## Which biaxial strain in the (001) plane gives ZnTe (zinc blende) the volume per atom we want?

Using PBE+D3 in SIESTA 5.4.2, I look for the biaxial strain in the (001) plane at which the volume per atom of ZnTe (zinc blende) equals 29.754 Å³, within 0.020 Å³. For this exercise, runs are possible at 0, +0.75, +1.5 and +2.25 % only.

Starting at +0.75 %, I obtain 29.448 Å³. The current result is too low. I use the fact that stretching a crystal usually gives it more volume to choose the side, and run +2.25 %. The result is 29.758 Å³. Close enough: the search finishes here, after two runs in total.